Which biaxial strain in the (0001) plane brings the minimum direct gap of MoS2 (P6_3/mmc) to 2.2 eV, within 0.1 eV, was established by successive GLLB-SC calculations with GPAW. The crystal structures used in these calculations had previously been relaxed with PBE+D3(BJ). Only the settings -3, -1.5, 0, +1.5 and +3 % can be examined, as the runs are restricted to these values.

At 0 %, the initial run yields 2.0 eV. The value is too low, but the direction of the required change is not yet known. A calculation at -1.5 % gives 2.2 eV. This lies within the tolerance, and the search ended there.